The formation energy of In2TeSe (single layer) should come to −0.621 eV/atom, within 0.004 eV/atom. I searched for the share of In replaced by Al that does this, using r2SCAN in GPAW. The calculations can only be done at 0, 33.3, 66.7, 83.3 and 100 %, so those are the values to pick from.

I started at 33.3 %. That gave −0.581 eV/atom. That was above the target, and one run can't show the direction. A second run at 83.3 % gave −0.613 eV/atom. A linear estimate from the last two runs puts the target near 96 %. I used 100 %, the closest setting available. The result was −0.631 eV/atom. 83.3 % and 100 % are neighbours among the settings. The target of −0.621 eV/atom lies between their results, but neither is within the tolerance. The closest is 83.3 %, with −0.613 eV/atom. A straight line between the two reaches the target at about 91 %.